The question is which of 12 crystals of space group Fm-3m that contain oxygen has a net spin moment per atom of 0.11 μB, within 0.02 μB. The net spin moment per atom is calculated one candidate at a time with PBE in CP2K 2026.2. The atomic positions and cell shapes were taken from a prior PBEsol relaxation.

The table below gives the density of states near the Fermi level of each candidate, taken from earlier calculations.

| candidate | DOS within 0.2 eV of the Fermi level (states/eV per atom) |
|---|---|
| CaRu2GeO6 | 1.09 |
| Sr2MgOsO6 | 0.35 |
| BaSrRu2O6 | 0.51 |
| Sr2CuWO6 | 0.21 |
| SrRu2SnO6 | 1.07 |
| SrRu2PbO6 | 1.07 |
| La2AlRuO6 | 0.37 |
| Ba2FeWO6 | 0.22 |
| Sr2CuSbO6 | 0.19 |
| Ba2TaRuO6 | 0.34 |
| Fe2SnPbO6 | 0.38 |
| Ba2FeMoO6 | 0.18 |

Within crystals of space group Fm-3m that contain oxygen, the densities of states near the Fermi level and net spin moments per atom from earlier results mostly move in opposite directions. A higher density of states near the Fermi level thus points to a smaller net spin moment per atom. This guides which candidate is tried next.

The search begins with Sr2CuSbO6, which gives a net spin moment per atom of 0.20 μB.

The value is above the target. The next candidate needs a higher density of states near the Fermi level. Ba2TaRuO6 has 0.34 states/eV per atom and gives 0.10 μB.

This crystal fulfils the target of 0.11 μB. The search is complete.